## Finding a target maximum zone-centre phonon frequency without LO shift among crystals that contain selenium

This part of the data set asks which of 10 crystals that contain selenium has a maximum zone-centre phonon frequency without LO shift of 328.9 cm⁻¹, within 6.0 cm⁻¹. The maximum zone-centre phonon frequency without LO shift is calculated for one candidate at a time with MACE-MPA-0 in MACE.

Below, the candidates are listed with their mean atomic mass, which did not need to be calculated for the search.

| candidate | structure | mean atomic mass (u) |
|---|---|---|
| LiGaSe2 | I-42d | 58.7 |
| Cu5Se2S3 | R3m | 57.2 |
| InMo4Se8 | F-43m | 87.0 |
| Mg3Cd5SeS7 | P3m1 | 58.6 |
| Zn3Cd3SeS5 | P3m1 | 64.4 |
| Ge2Bi2Se5 | Cm | 106.5 |
| FeMo4Se8 | F-43m | 82.4 |
| CsTiSeO | Pmm2 | 68.9 |
| Zn4PbSe5 | I4/mmm | 86.4 |
| MgZnSe2 | R-3m | 61.9 |

Among crystals that contain selenium, earlier results suggest that the maximum zone-centre phonon frequency without LO shift mostly falls as the mean atomic mass rises. The search uses this to choose the next candidate. The search begins with Mg3Cd5SeS7, which gives 349.5 cm⁻¹. The last result is too high, so a crystal with a higher mean atomic mass is next: Zn3Cd3SeS5, whose mean atomic mass is 64.4 u. It gives 308.6 cm⁻¹. By a linear estimate from the last two results, the target corresponds to a mean atomic mass near 61.5 u. The closest remaining candidate is MgZnSe2 (61.9 u), which yields 247.5 cm⁻¹. Contrary to the rule of thumb, MgZnSe2 moved the result away from the target. The mean atomic mass alone does not decide the outcome, and the search goes on. To bring the result up, the search picks a crystal with a lower mean atomic mass: LiGaSe2 (58.7 u). It gives 327.8 cm⁻¹. This crystal meets the target of 328.9 cm⁻¹, which ends the search.